# Electron affinity across sheets that contain sulfur: a targeted search

The question is which of 12 sheets that contain sulfur reaches an electron affinity of 2.278 eV to within 0.090 eV. Candidates are calculated one after another with HSE06@PBE in GPAW 26.7.0. No relaxation was performed at this stage. The structures had already been relaxed with PBE. Earlier calculations give the following values of band gap for the candidates.

```json
[
  {"candidate": "S3Br", "band gap (eV)": 0.81},
  {"candidate": "GeSnS4", "band gap (eV)": 1.74},
  {"candidate": "Bi4Se3S3", "band gap (eV)": 1.86},
  {"candidate": "BiSbSeS2", "band gap (eV)": 1.12},
  {"candidate": "BaBiS2F", "band gap (eV)": 1.43},
  {"candidate": "In2S3", "band gap (eV)": 1.82},
  {"candidate": "Ga2S3", "band gap (eV)": 1.25},
  {"candidate": "SiPS3", "band gap (eV)": 2.17},
  {"candidate": "Sn2Pb2S3O", "band gap (eV)": 2.47},
  {"candidate": "Ga3SeS2", "band gap (eV)": 2.98},
  {"candidate": "Al3Se2S", "band gap (eV)": 2.76},
  {"candidate": "ZrHf2S6", "band gap (eV)": 2.24}
]
```

Earlier results for sheets that contain sulfur show that those with a larger band gap mostly have a smaller electron affinity. This guides the choice of candidates.

Candidate 1: S3Br. Result: 4.922 eV. Since the value lies above the target, Sn2Pb2S3O is chosen for its larger band gap of 2.47 eV. Its result is 2.334 eV. The result matches the target of 2.278 eV, so this crystal is the one looked for, found after two runs.